The task is to find, among 8 sheets that contain tellurium, a crystal whose effective hole mass is 0.45 mₑ within 0.01 mₑ. Calculations with LDA in GPAW 26.7.0 treat one candidate after another. The geometries come from an earlier relaxation with rev-vdW-DF2. For each candidate, the minimum direct gap is already known from previous calculations:

| candidate | form | minimum direct gap (eV) |
|---|---|---|
| ZnSnTe2 | single layer | 1.10 |
| Ge2TeSe | 3 layers | 0.44 |
| Sn2TeSe | single layer | 0.47 |
| Sn4Te2SeS | single layer | 0.72 |
| MoTeSe | 3 layers | 1.22 |
| As4Te3S3 | single layer | 1.09 |
| WTeSe | 2 layers | 1.14 |
| Ge4TeSeS2 | 2 layers | 0.88 |

Earlier results for sheets that contain tellurium show that those with a larger minimum direct gap mostly have a larger effective hole mass. This guides the choice among the candidates.

The calculation for As4Te3S3, the first candidate, gives 0.31 mₑ.

Since the value falls short of the target, MoTeSe follows, with a larger minimum direct gap of 1.22 eV. It yields 0.80 mₑ.

Based on a straight line through the last two values, the target lies at a minimum direct gap of approximately 1.13 eV. The closest candidate not yet calculated is WTeSe, at 1.14 eV, and its result is 0.45 mₑ.

That settles the search: this crystal is the one wanted.